The aim is to find the biaxial strain in the (0001) plane at which AlAs (wurtzite) has a density of 3.45 g/cm³ (tolerance 0.02 g/cm³). Calculations were run with rev-vdW-DF2 in CP2K 2026.2. The available settings are limited to -3, -1.5, 0, +1.5 and +3 %.

Run 1 is at −3 % and gives 3.78 g/cm³. The value so far is too high. Since stretching a crystal usually lowers its density, the next run used 0 %, which gave 3.60 g/cm³.

A straight line through the last two runs reaches the target at about +2.5 %. The nearest available setting is +3 %, which gives 3.44 g/cm³. At +3 %, with 3.44 g/cm³, the target of 3.45 g/cm³ is met. The search took three runs.